Here we go through 14 crystals that contain titanium, calculating the effective electron mass of one at a time with PBE in the unnamed code, until one reaches 1.77 mₑ within 0.06 mₑ.

For each candidate the minimum direct gap is already known from earlier calculations:

```json
[
  {"candidate": "BaSrCa2Ti4O12", "structure": "I4/mmm", "minimum direct gap (eV)": 1.875},
  {"candidate": "TiSiC2", "structure": "P-4m2", "minimum direct gap (eV)": 0.440},
  {"candidate": "ZrTi2Pb3O9", "structure": "P-3m1", "minimum direct gap (eV)": 2.275},
  {"candidate": "TiZnO3", "structure": "Pna2_1", "minimum direct gap (eV)": 2.838},
  {"candidate": "HfTiO4", "structure": "P-3m1", "minimum direct gap (eV)": 3.486},
  {"candidate": "ZrHfTi2O8", "structure": "C222", "minimum direct gap (eV)": 2.221},
  {"candidate": "TiCd2O4", "structure": "Pbam", "minimum direct gap (eV)": 1.467},
  {"candidate": "Hf3TiO8", "structure": "I-42m", "minimum direct gap (eV)": 3.542},
  {"candidate": "Mg2ZrTiS6", "structure": "R3", "minimum direct gap (eV)": 1.387},
  {"candidate": "TiSn3S8", "structure": "R-3m", "minimum direct gap (eV)": 0.596},
  {"candidate": "ZrTiSn2O6", "structure": "Pmm2", "minimum direct gap (eV)": 1.689},
  {"candidate": "ZrTiN2O", "structure": "Cc", "minimum direct gap (eV)": 1.845},
  {"candidate": "HfTi2Sn3O9", "structure": "P4mm", "minimum direct gap (eV)": 2.021},
  {"candidate": "TiSi3O8", "structure": "P2/m", "minimum direct gap (eV)": 1.213}
]
```

Among crystals that contain titanium, a larger minimum direct gap has in earlier results mostly gone with a larger effective electron mass, and we use this to pick the next candidate. We start with Hf3TiO8, which gives 3.01 mₑ. Since the value is too high, we move to BaSrCa2Ti4O12, which has a smaller minimum direct gap (1.875 eV). The result is 0.58 mₑ. From the last two results, a linear estimate suggests a minimum direct gap of about 2.691 eV. We take TiZnO3, the nearest remaining crystal at 2.838 eV, and get 1.78 mₑ. This is the crystal we were after, which ends the search after three runs.